Finding a target transverse speed of sound among crystals of space group C2/m that contain oxygen

Among 14 crystals of space group C2/m that contain oxygen, we want one whose transverse speed of sound is 3.88 km/s, within 0.10 km/s. The transverse speed of sound comes from r2SCAN calculations in VASP, one crystal at a time.

The table below lists the known mean atomic mass of each candidate.

| candidate | mean atomic mass (u) |
|---|---|
| Nb2O5 | 38.0 |
| MgV2O6 | 24.7 |
| MgTa2O6 | 53.6 |
| TiO2 | 26.6 |
| Al2O3 | 20.4 |
| Y2Si2O7 | 31.5 |
| SiO2 | 20.0 |
| GeO2 | 34.9 |
| V2Cd2O7 | 39.9 |
| MgVO2 | 26.8 |
| AgNbO3 | 49.8 |
| NbCuO3 | 40.9 |
| Ca6Si2SO | 34.5 |
| Sr6Si2SO | 63.0 |

This rule holds for crystals of space group C2/m that contain oxygen in earlier results: if the mean atomic mass is higher, the transverse speed of sound is mostly lower. It guides the search.

First we calculate SiO2. Its transverse speed of sound is 6.36 km/s.

Too high. We move to a higher mean atomic mass and choose NbCuO3, whose mean atomic mass is 40.9 u. The result is 2.34 km/s.

The linear estimate for the mean atomic mass is about 32.9 u. No crystal left matches it exactly. Y2Si2O7 comes closest with 31.5 u and gives 3.95 km/s.

The search ends here, after three runs. This is the crystal we looked for.